The task: find, among 11 crystals that contain lutetium, a crystal whose mean nearest-neighbour distance comes within 0.03 Å of 2.30 Å. UPET 0.3.1 computes one candidate after the other with PET-OMat-S.

For each candidate, the table lists the mean atomic mass, which is known beforehand.

| candidate | structure | mean atomic mass (u) |
|---|---|---|
| LuN2 | fluorite | 67.7 |
| LuAu | CsCl type | 186.0 |
| LuAl2GaO6 | Cm | 39.5 |
| Lu6AlGaC2 | P4/mmm | 117.1 |
| Lu2Pd2Sn | P4/mbm | 136.3 |
| LuMnCoSi2 | I-4m2 | 69.0 |
| LuIn2Pt | P4/mmm | 149.9 |
| Lu3NiPt2Bi3 | Imm2 | 177.9 |
| LuOF | R-3m | 70.0 |
| Lu2NiIr | Heusler | 150.2 |
| LuScGaAu | F-43m | 121.7 |

For crystals that contain lutetium, earlier results link the two properties: where the mean atomic mass is higher, the mean nearest-neighbour distance is mostly larger too. That pattern steers the search. For LuIn2Pt, the first candidate, the calculation returns 3.03 Å. Too high. We turn to LuMnCoSi2, whose mean atomic mass is lower at 69.0 u, and obtain 2.45 Å. The last two results, joined by a straight line, suggest a mean atomic mass of about 48.1 u. Among those left, LuAl2GaO6 (39.5 u) fits best. Its result is 1.84 Å. A linear estimate places the target at a mean atomic mass of about 61.7 u. The candidate nearest to that is LuN2, at 67.7 u, and it gives 2.32 Å. This is the crystal the search is after, found after four runs.